Selection by Young's modulus among crystals that contain manganese

The Young's modulus of 13 crystals that contain manganese is calculated one candidate at a time, with MACE-MPA-0 in MACE, until one comes within 8.00 GPa of 113.17 GPa.

For each candidate, the volume per atom has been determined in earlier calculations:

\begin{tabular}{lrr}
\hline
candidate & structure & volume per atom (Å³) \\
\hline
Mn3Cu5Ag2 & P4/mmm & 14.02 \\
Mn2AlInCo4 & R-3m & 12.62 \\
Li2MnCoP2 & P-4m2 & 13.41 \\
CsMnF3 & cubic perovskite & 17.13 \\
Mn3Ni4Pd & Cmmm & 12.64 \\
SrMnPb2 & I4/mmm & 30.68 \\
Mn2NiHg3 & P4/mmm & 17.43 \\
Y2Mn2AlSb & Amm2 & 21.46 \\
MnCoOsSi & F-43m & 12.23 \\
MnRuP2 & Pmn2\_1 & 12.47 \\
MnFe2Ni9 & P4/mmm & 11.26 \\
Mn4AlGaC2 & P-6m2 & 10.91 \\
Nb2MnCrP2 & Pmn2\_1 & 13.27 \\
\hline
\end{tabular}

Among crystals that contain manganese, earlier calculations indicate that those with a larger volume per atom generally have a lower Young's modulus, and the selection was made on this basis. The first candidate is Mn2NiHg3, with a calculated Young's modulus of 56.10 GPa. Since the result is too low, Mn3Cu5Ag2 is chosen next for its smaller volume per atom of 14.02 Å³. Its calculated value is 84.52 GPa. The value falls short of the target. The next candidate therefore has a smaller volume per atom: MnCoOsSi, at 12.23 Å³, which gives 256.94 GPa. From the last two results, a linear estimate gives a volume per atom of roughly 13.72 Å³. The nearest remaining candidate, Li2MnCoP2, has 13.41 Å³ and gives 109.25 GPa. As the result lies within the tolerance, the search ended with this crystal.